The target is a uniaxial stress of -0.3 GPa for SnSb (rock salt), with a tolerance of 0.1 GPa. The setting varied is the strain along [111] under uniaxial stress. Each run uses PBE in VASP. Calculations are available only at -2, -1, +1 and +2 %.

The first run is at +1 %. It gives 0.3 GPa.

A result that is too high calls for a change of setting. The change is chosen because more stretching needs more tensile stress. -1 % is taken next. It yields -0.3 GPa.

The tolerance is met. The search took two runs in total.